Among 14 crystals that contain indium, the search looks for one with a band gap of 3.62 eV (within 0.06 eV). Each candidate is calculated separately with B3PW91 in VASP 6.6.1. All crystal structures in this set come from an earlier relaxation with r2SCAN.

The table below lists the mean atomic mass of each candidate, which was known before the search began.

| candidate | mean atomic mass (u) |
|---|---|
| LiInO2 (I4_1/amd) | 38 |
| AlIn4Sb5 (I-4m2) | 110 |
| AlIn4P5 (I-4m2) | 64 |
| GaIn5P6 (P3m1) | 69 |
| In3As2N (Cmc2_1) | 85 |
| In2CuAsSe2 (I-4m2) | 88 |
| ZnInNO (Pmc2_1) | 53 |
| GaIn5As6 (P3m1) | 91 |
| GaIn5Sb6 (P3m1) | 115 |
| In2CuAsTe2 (I-4m2) | 104 |
| GaIn5N6 (P3m1) | 61 |
| In2AsP (I-42d) | 84 |
| InAs (wurtzite) | 95 |
| InN (wurtzite) | 64 |

Among crystals that contain indium, earlier results suggest that the band gap mostly falls as the mean atomic mass rises. The search uses this to choose the next candidate. The search begins with In3As2N, which gives 0.59 eV. The last result is too low, so a crystal with a lower mean atomic mass is next: LiInO2, whose mean atomic mass is 38 u. It gives 3.65 eV. This crystal meets the target of 3.62 eV, which ends the search.